Selection of crystals that contain silicon by effective electron mass

The search seeks, among 11 crystals that contain silicon, one with an effective electron mass of 0.241 mₑ to within 0.009 mₑ, calculating each candidate in turn with LDA in ABINIT. The minimum direct gap of each candidate, known from earlier calculations, is listed below.

| candidate | structure | minimum direct gap (eV) |
|---|---|---|
| VCoSi | half-Heusler | 0.94 |
| SnSiO4 | F-43m | 3.11 |
| Si2CO6 | C2 | 6.48 |
| HfSi2SnO8 | Cmmm | 3.09 |
| Si2SnPbO8 | Cmmm | 1.17 |
| SiC | zinc blende | 4.55 |
| SiS2 | CdI2 type | 1.86 |
| MgSiS3 | R-3 | 1.76 |
| Si2GeSnO8 | Cmmm | 2.89 |
| MgZnSi2O6 | R3 | 5.07 |
| CaSiO3 | cubic perovskite | 5.55 |

The choice is guided by earlier results for crystals that contain silicon, in which the effective electron mass is mostly larger where the minimum direct gap is larger. Calculation begins with Si2CO6, whose effective electron mass is 0.550 mₑ. Too high, so the search turns to a smaller minimum direct gap, choosing Si2SnPbO8 (1.17 eV), which gives 0.245 mₑ. It is thus the crystal sought, found after two runs.